Which of these 12 crystals of space group P-43m reaches a minimum direct gap of 3.39 eV, within 0.10 eV? We find out by running r2SCAN+D3(BJ) in VASP 6.6.1 on one candidate after another. The table lists the mean nearest-neighbour distance of each candidate, as known from earlier calculations.

```
candidate,mean nearest-neighbour distance (Å)
Al4As3P,2.40
SiI4,2.44
SnCl4,2.30
GeBr4,2.28
SnI4,2.68
KSrIn3P4,2.76
GeI4,2.52
Ga4SbAs3,2.48
ZrI4,2.69
Al3InAs4,2.48
HfBr4,2.44
Al4Sb3P,2.51
```

Earlier results for crystals of space group P-43m show that those with a larger mean nearest-neighbour distance mostly have a smaller minimum direct gap. We use this to guide the choice.

First up is GeI4, with a minimum direct gap of 1.31 eV.

Since the result is below the target, we pick SnCl4, with a smaller mean nearest-neighbour distance of 2.30 Å. Result: 3.44 eV.

So this is the crystal we wanted, and the search ends here.